Finding the strain along [0001] under uniaxial stress that gives Sb (R-3m) a target density

I wanted to find the strain along [0001] under uniaxial stress at which the density of Sb (R-3m) reaches 6.317 g/cm³, within 0.006 g/cm³, using PBE calculations in CP2K. Only the settings -0.75, 0, +0.75 and +1.5 % are open to me for calculations.

I began with a run at 0 %, which gave 6.298 g/cm³. So far the result is too low. It is known that stretching a crystal usually lowers its density. On that basis I continued with −0.75 %, which gave 6.328 g/cm³. I found no setting that gives 6.317 g/cm³ within the tolerance. The settings −0.75 % and 0 % are adjacent, and their results lie on either side of the target without reaching it. Of the two, −0.75 % comes closest with 6.328 g/cm³. Interpolating linearly, the target would be reached at about −0.47 %.